Matching a set density for NaAuRe2O8 (I-4) by varying the pressure

To find the pressure giving NaAuRe2O8 (I-4) a density of 7.764 g/cm³ (tolerance 0.040 g/cm³), a series of PET-OMAD-S calculations was carried out in UPET. Results can only be obtained for 0, 1.5, 3, 4.5 and 6 GPa.

The initial calculation, at 0 GPa, returns 7.262 g/cm³.

At this stage the result is too low. It is known that pressure raises the density, so the search moved to 3 GPa, which gave 7.755 g/cm³. As this is within the tolerance around the target, the search ends.